Among 11 crystals that contain rhodium, we want the one that reaches a density of states near the Fermi level of 0.626 states/eV per atom, within 0.030 states/eV per atom. We compute the density of states near the Fermi level with PBE in Elk 10.4.9, one crystal after another. Before these calculations, we relax the crystal structures with a different method, PBEsol.

We start with what we have, the mean atomic mass of every candidate:

| candidate | structure | mean atomic mass (u) |
|---|---|---|
| MnNiRhGe | F-43m | 72.3 |
| Al4CoRh | P4/mmm | 45.0 |
| InRh | CsCl type | 108.9 |
| Ta2CuRh | I4/mmm | 132.1 |
| NiRhRu2 | P3m1 | 90.9 |
| CdRh2Sn | Heusler | 109.2 |
| MgRh | CsCl type | 63.6 |
| Li2AlRh | F-43m | 35.9 |
| BaRh2 | cubic Laves | 114.4 |
| Rh2P | antifluorite | 78.9 |
| BaRh2As2 | I4/mmm | 98.6 |

Among crystals that contain rhodium, a higher mean atomic mass mostly goes with a higher density of states near the Fermi level, judging by earlier results. That guides our choice here.

1. We try Rh2P first and find 0.305 states/eV per atom.
2. Too low. We move to a higher mean atomic mass and take CdRh2Sn, whose mean atomic mass is 109.2 u. It gives 0.606 states/eV per atom.

That is the one we want, so we stop the search after two runs.